## A crystal with a given density of states near the Fermi level among crystals of space group I4/mmm that contain silver

Calculations with LDA in FLEUR are run on 9 crystals of space group I4/mmm that contain silver, one after the other, until one has a density of states near the Fermi level of 0.43 states/eV per atom within 0.04 states/eV per atom. Relaxation of the structures was done earlier with PBEsol, not with the method used here.

We already have the mean atomic mass for every candidate, as follows.

```
candidate,mean atomic mass (u)
AgPd3,106.78
ScAg2,86.90
Ag2PdH4,46.60
AgAuSn,141.18
Hf2Ag,154.95
Al3Ag,47.20
Zr2Ag,96.77
SrAg2Si2,71.91
Ti2AlAg,57.65
```

In earlier results for crystals of space group I4/mmm that contain silver, mean atomic mass and density of states near the Fermi level mostly rise together. We pick candidates with this in mind. A first calculation on Ag2PdH4 gives 0.06 states/eV per atom. The value is below the target, so we pick a higher mean atomic mass. ScAg2 has 86.90 u and gives 0.40 states/eV per atom. This meets the target of 0.43 states/eV per atom. The search ends here.